Out of 12 single layers, we want the one with an electron affinity of 2.926 eV, within 0.100 eV. Candidates are calculated in turn with HSE06@PBE, using GPAW 26.7.0. The atoms sit where a prior PBE relaxation put them. Earlier calculations provide the band gap for every candidate, listed in the following table.

```
candidate    band gap (eV)
LaBiI6               4.304
Ga2NCl               3.120
GaGeSbSe4            0.601
GaSb3Te4Se2          0.912
GeAsSe               2.551
BN                   5.650
CdH2O2               3.901
BP                   1.374
SnSb2Te4             0.846
BAs                  1.197
BrO3                 2.579
InGeSbSe4            0.855
```

Earlier results for single layers show that those with a larger band gap mostly have a smaller electron affinity. We use this to choose the next candidate.

The first calculation, for GaGeSbSe4, gives an electron affinity of 4.678 eV. Since that is too high, we choose BrO3, with a larger band gap of 2.579 eV, and obtain 6.825 eV. That run for BrO3 moved away from the target. Band gap does not settle it by itself, and we carry on. Since that is too high, we choose BN, with a larger band gap of 5.650 eV, and obtain 0.985 eV. A linear estimate through the last two points suggests a band gap near 4.629 eV. LaBiI6, with 4.304 eV, is the nearest candidate left, and it gives 2.959 eV. That matches the target 2.926 eV within the tolerance, so this is the crystal we wanted.